**Finding a crystal with a chosen density of states near the Fermi level among crystals of space group R3 that contain silicon**

Calculations with PBE in Quantum ESPRESSO, one candidate at a time, are used to find which of 8 crystals of space group R3 that contain silicon has a density of states near the Fermi level of 0.34 states/eV per atom, within 0.01 states/eV per atom.

The table below lists the mean nearest-neighbour distance for each candidate, taken from earlier calculations.

```json
[
  {"candidate": "Mn3CoSi4", "mean nearest-neighbour distance (Å)": 2.2814},
  {"candidate": "Ni3RuSi4", "mean nearest-neighbour distance (Å)": 2.3811},
  {"candidate": "CoNi3Si4", "mean nearest-neighbour distance (Å)": 2.3531},
  {"candidate": "Ni3PtSi4", "mean nearest-neighbour distance (Å)": 2.3837},
  {"candidate": "Co3PdSi4", "mean nearest-neighbour distance (Å)": 2.3483},
  {"candidate": "Co3PdSi3Ge", "mean nearest-neighbour distance (Å)": 2.3580},
  {"candidate": "Ni4Si3Ge", "mean nearest-neighbour distance (Å)": 2.3846},
  {"candidate": "Co3PtSi4", "mean nearest-neighbour distance (Å)": 2.3628}
]
```

Earlier calculations on crystals of space group R3 that contain silicon show that the density of states near the Fermi level mostly decreases as the mean nearest-neighbour distance increases. This rule, which we apply only to crystals of space group R3 that contain silicon, guides the choice. A calculation for Mn3CoSi4 comes first and yields 0.64 states/eV per atom. This is too high, so we turn to a crystal with a larger mean nearest-neighbour distance: Ni3RuSi4, with 2.3811 Å. It gives 0.35 states/eV per atom. That matches the target of 0.34 states/eV per atom, and the search is complete.